**Determination of the biaxial strain in the (11-20) plane that yields a prescribed volume per atom in GaCuSeS (P3m1)**

The aim is a volume per atom of 21.623 Å³ for GaCuSeS (P3m1), with a tolerance of 0.020 Å³. The required biaxial strain in the (11-20) plane is located by a series of PBE calculations in GPAW. The settings considered here are restricted to -1, -0.5, 0, +0.5 and +1 %.

Starting at -0.5 %, the calculation gives 21.424 Å³.

It is known that stretching a crystal usually gives it more volume. With the current value too low, the calculation was therefore repeated at 0 %, which yielded 21.523 Å³.

A straight line through the last two runs reaches the target at about +0.51 %. The nearest available setting, +0.5 %, gives 21.627 Å³.

The search ends at +0.5 %, which gives 21.627 Å³ and satisfies the target, after three runs.